**Which of the crystals that contain aluminium reaches the wanted minimum direct gap**

Which of 11 crystals that contain aluminium has a minimum direct gap of 0.579 eV, within 0.100 eV? The candidates were calculated one at a time with PBE+D4 in VASP 6.6.1 to answer this.

The table below lists the volume per atom of each candidate, as known from earlier calculations.

```
candidate          volume per atom (Å³)
AlGa2As3 (Imm2)                  22.762
Al2AsP (R3m)                     21.456
Al5AuS8 (F-43m)                  18.116
MgAlInO4 (R3m)                   11.284
AlN (zinc blende)                10.413
AlBN2 (P-3m1)                    12.009
LaAl2BiO6 (R32)                  10.851
Al5InN6 (P-3m1)                   8.937
AlBiS3 (P3m1)                    23.595
AlInSbAs (Pmm2)                  28.526
LiAlO2 (R-3m)                     8.041
```

Among crystals that contain aluminium, a larger volume per atom has mostly gone along with a smaller minimum direct gap in earlier results, which served as a guide in this search.

The search begins with AlN, which gives a minimum direct gap of 4.200 eV. To bring the value down, the search moves to a larger volume per atom and takes AlInSbAs (28.526 Å³), which gives 0.217 eV. The value is too low, which points to a crystal with a smaller volume per atom, and AlBiS3, whose volume per atom is 23.595 Å³, yields 1.618 eV. After three runs, the search closes without finding the crystal. The rule that guided it, applied to the values obtained, calls for a volume per atom from 23.595 Å³ to 28.526 Å³, but no remaining candidate has a volume per atom in that range. The closest value came from AlInSbAs, which gave 0.217 eV.